# Finding the biaxial strain in the (001) plane at which AlGa2As2P (Imm2) reaches a set volume per atom

Problem: at which biaxial strain in the (001) plane does the volume per atom of AlGa2As2P (Imm2) reach 23.484 Å³, within 0.030 Å³? Calculations with RPBE in GPAW answer this. The setting must be one of -1, -0.5, 0, +0.5 and +1 %, as no other runs are possible.

Run one is made at -1 % and gives 23.207 Å³. Next step: -0.5 %, chosen because the value is too low and stretching a crystal usually gives it more volume. This run gives 23.342 Å³.

Next comes 0 %, the available setting nearest to +0.03 %, where a straight line through the last two runs reaches the target. It gives 23.475 Å³. Here the result meets the target of 23.484 Å³ within the tolerance, and the search is finished.